Among 14 crystals that contain sodium, one is wanted with an electronic permittivity of 1.7, give or take 0.1. The electronic permittivity comes from PBE calculations in Quantum ESPRESSO, run for one candidate at a time.

The table below lists the minimum direct gap of each candidate, taken from earlier calculations.

<table>
<tr><th>candidate</th><th>structure</th><th>minimum direct gap (eV)</th></tr>
<tr><td>NaInO2</td><td>R-3m</td><td>1.99</td></tr>
<tr><td>NaBF4</td><td>Cmcm</td><td>7.98</td></tr>
<tr><td>NaF</td><td>rock salt</td><td>6.02</td></tr>
<tr><td>Na3I2Br</td><td>P-3m1</td><td>3.36</td></tr>
<tr><td>KNaNbSbO6</td><td>F-43m</td><td>2.25</td></tr>
<tr><td>CsNaI2</td><td>P-3m1</td><td>3.54</td></tr>
<tr><td>Na2Se</td><td>antifluorite</td><td>2.00</td></tr>
<tr><td>NaHO</td><td>Cmcm</td><td>2.81</td></tr>
<tr><td>CsNaTe</td><td>P4/nmm</td><td>2.05</td></tr>
<tr><td>NaMgBO3</td><td>C2/c</td><td>3.63</td></tr>
<tr><td>NaHO</td><td>P2_1/m</td><td>2.82</td></tr>
<tr><td>Na3LiBr4</td><td>P-43m</td><td>4.25</td></tr>
<tr><td>KNaTiF6</td><td>F-43m</td><td>4.80</td></tr>
<tr><td>NaCl</td><td>rock salt</td><td>4.98</td></tr>
</table>

In earlier results for crystals that contain sodium, the ones with a larger minimum direct gap mostly had a lower electronic permittivity. This serves as a guide for the search.

The first crystal calculated is Na2Se. Its electronic permittivity is 3.9. To bring the value down, a crystal with a larger minimum direct gap is needed. NaCl, with a minimum direct gap of 4.98 eV, gives 2.5. A linear estimate based on the last two results gives a minimum direct gap of about 6.68 eV. Since NaF is nearest among those left, at 6.02 eV, it is calculated next and gives 1.9. Since the result is above the target, a crystal with a larger minimum direct gap comes next. NaBF4, at 7.98 eV, gives 1.7. That matches 1.7 within the tolerance, so this crystal is the one sought, found after four runs.